Question: at which biaxial strain in the (001) plane does the volume per atom of LaPd2Si2 (I4/mmm) reach 18.676 Å³, within 0.010 Å³? Calculations with CHGNet 0.3.0 in the chgnet package are used to find out. Runs can be done only at -0.75, 0, +0.75 and +1.5 %.

Run 1, at 0 %, yields 18.508 Å³. So far the value is too low. Known from physics: stretching a crystal usually gives it more volume. Next run uses +1.5 % and gives 18.669 Å³. Close enough to 18.676 Å³. Stopped after two runs.